The strain along [0001] under uniaxial stress is sought at which Mg2SiSnO6 (R3) has a volume per atom of 10.25 Å³ within 0.02 Å³. Each run is a MACE-MPA-0 calculation in MACE 0.3.16. The accessible settings are limited to -3, -1.5, 0, +1.5 and +3 %.

The search begins at -3 %, giving 10.14 Å³. The current value is too low. It is known that stretching a crystal usually gives it more volume, so the search moves to -1.5 % and obtains 10.24 Å³. The result is within the tolerance, so the search stops here, after two runs.